**Among crystals that contain yttrium, a crystal with the wanted band gap**

Among 15 crystals that contain yttrium, the aim is to find a crystal with a band gap of 4.896 eV, within 0.200 eV. The calculations use r2SCAN in VASP 6.6.1 and treat one candidate at a time. The crystal structures had been relaxed with PBE before these calculations. The mean atomic mass of each candidate is already known and is listed below.

```
candidate	structure	mean atomic mass (u)
YScO3	R3c	36.4
YAgPb	P-62m	134.7
YZnPb	Imma	120.5
YSi	CsCl type	58.5
Y4Sb2Se3	P-43m	92.9
YAl2Ga2N5	Cm	35.2
CeY	R-3m	114.5
Y2MnCrO6	P-6m2	38.1
LaYNi2S6	P4/mmm	53.8
YN	rock salt	51.5
YPdGe	half-Heusler	89.3
Y2ScInN4	R-3m	49.2
LuYAl2O6	I-42m	41.4
Y3C2I	P-3m1	69.6
YScSi2O7	C2/c	27.5
```

Since earlier results for crystals that contain yttrium show that those with a higher mean atomic mass mostly have a smaller band gap, the mean atomic mass of each candidate offered a guide to where its band gap would lie.

The search starts with CeY, which gives a band gap of 0.000 eV.

This is below the target, and YScSi2O7 is chosen next for its lower mean atomic mass of 27.5 u. It yields 4.945 eV.

The search ends here, as this crystal is the one that was looked for.